### Matching a wanted density with one of the crystals that contain tin

The task: among 12 crystals that contain tin, find one with a density of 3.672 g/cm³, within 0.100 g/cm³. Each candidate takes a PET-OMAD-S calculation in UPET, run one after another.

We already have the mean atomic mass for all of them, as listed below.

```
candidate,structure,mean atomic mass (u)
Ta6SiSn,Pm-3,154.1
Sn3N4,I-43d,58.9
Ga4SnSe7,Pc,79.2
Si3GeSn4,Pm,79.0
GeSn2Se2S,P3m1,83.3
Ti2Sn,P6_3/mmc,71.5
SnPb3Se2S2,Pmmm,120.3
WSnS5,I4mm,66.1
CdSn3Se4,R-3m,98.1
SiSn3O8,C2/m,42.7
SnPbTeSe,P4/mmm,133.1
Li2AuSn,F-43m,82.4
```

We can use a trend from earlier results: in crystals that contain tin, a higher mean atomic mass usually comes with a higher density.

The calculation for CdSn3Se4, the first candidate, gives 6.433 g/cm³.

That is too high, so the next crystal should have a lower mean atomic mass: WSnS5, with 66.1 u. It gives 3.732 g/cm³.

That is close enough to the target of 3.672 g/cm³, so this crystal is the answer.